We seek the pressure for which the band gap of H3C8N2O2 (P2_1) equals 1.250 eV within 0.020 eV. The calculations are done with r2SCAN+rVV10 using VASP 6.6.1. All calculations start from structures that r2SCAN+D3(BJ) had already relaxed. Calculations could be carried out at 0, 1.5, 3, 4.5 and 6 GPa and at no other settings.

We begin at 0 GPa. The result is 1.467 eV. Since the first setting lies at one end of the range, a result that is too high leaves only one side open. The search moves to 1.5 GPa. This run gives 1.331 eV. Fitting a straight line to the last two runs points to about 2.4 GPa. We take 3 GPa as the nearest option. The result is 1.249 eV. With 1.249 eV at 3 GPa, the target is met. Three runs were needed in all.